Among 16 crystals of space group P3m1, we look for an effective hole mass of 0.445 mₑ within 0.020 mₑ, computing each candidate with LDA in CP2K. A relaxation with PBEsol precedes these calculations and fixes the structures.

The table below lists the band gap of each candidate from earlier calculations.

```
candidate	band gap (eV)
Al3SbAs2	0.4
YScGaN3	0.7
YAlIn2N4	0.8
Ga4InBN6	0.9
AlGa2BP4	0.6
MgZn5Te3S3	0.3
AlGa2As2P	0.8
Pb6Te2SeS3	0.7
Mg6Te2SeS3	1.1
ScGaInN3	1.4
ScAlIn2N4	1.0
ScAl2Ga3N6	2.6
MgHgS2	0.6
CaMgCdSb2	0.5
B8P7N	0.7
AlGa2BN4	3.0
```

For crystals of space group P3m1, earlier results link a larger band gap with a larger effective hole mass in most cases. The next choice relies on this.

We start with MgZn5Te3S3. The calculation gives 0.229 mₑ.

Since the result is too low, we go to a larger band gap: Mg6Te2SeS3, at 1.1 eV, gives 0.458 mₑ.

With its value inside the tolerance around the target of 0.445 mₑ, this crystal completes the search after two runs.